At which strain along [010] under uniaxial stress does MgSnO2 (Imma) reach a minimum direct gap of 2.106 eV, within 0.020 eV? We answer this with r2SCAN+D3(BJ) calculations in the unnamed code. The available settings are -3.6, -2.4, -1.2 and 0 %, and runs are limited to these.

We start at -3.6 % and obtain 1.824 eV.

Starting from an extreme setting left just one direction open once the first value proved too low. Next in line is -2.4 %, which yields 1.958 eV.

A straight line through the last two runs reaches the target at about -1.1 %. The nearest available setting is -1.2 %, which gives 2.097 eV.

This lies within the tolerance of the target, so the search ends after three runs.